The task: find the biaxial strain in the (001) plane at which YSc5N6 (Pmmm) has a strain normal to the plane of 0.75 %, within 0.07 %. We use r2SCAN in VASP for each run. Only a fixed set of settings can be run: -1.6, -0.8, +0.8 and +1.6 %.

Our first setting is +1.6 %. It gives -0.68 %. With the value too low, we look to what we know: a crystal that is stretched in a plane usually gets thinner across it. This points to -0.8 %, which gives 0.38 %. The linear estimate from the last two runs is about -1.64 %. The nearest setting is -1.6 %. There we get 0.78 %. Target met: -1.6 % gives 0.78 %. In total we made three runs.